Using r2SCAN+rVV10 in VASP, we search for the pressure at which the band gap of SbAsTe2S (R3m) equals 0.384 eV to within 0.010 eV. Here the choice is limited: a run can be performed at 0, 1, 2, 3 and 4 GPa, and at no other setting.

The search opens with a run at 0 GPa, which gives 0.608 eV. The first run was made at one end of the range of settings, and its value came out too high. Only settings on one side of it are left to try, so we turn next to 2 GPa, which gives 0.445 eV.

By a linear estimate from the last two runs, the target should lie at about 2.7 GPa. The run at 3 GPa, the nearest setting available, gives 0.381 eV. Since this is within the tolerance of the target, the search ends at this point.